For MgZnSn4O10 (Amm2), the question is which biaxial strain in the (001) plane brings the mean nearest-neighbour distance to 2.0214 Å, within 0.0009 Å. This is answered by calculations with r2SCAN in VASP. Runs are limited to -2, -1, 0, +1 and +2 %, and no intermediate settings are available.

Starting at 0 %, we obtain 2.0124 Å. Physically, stretching a crystal usually moves its atoms apart. As the value so far is too low, the next run was made with +1 %, which yields 2.0166 Å. From the last two runs, a linear estimate puts the target at roughly +2.1 %. The run at +2 %, the nearest available setting, gives 2.0210 Å. With this, the target of 2.0214 Å is met within the tolerance, and the search stops here.

A summary of these runs, in the order in which they were performed, is given in the following table.

| strain (%) | mean nearest-neighbour distance (Å) |
|---|---|
| 0 | 2.0124 |
| 1 | 2.0166 |
| 2 | 2.0210 |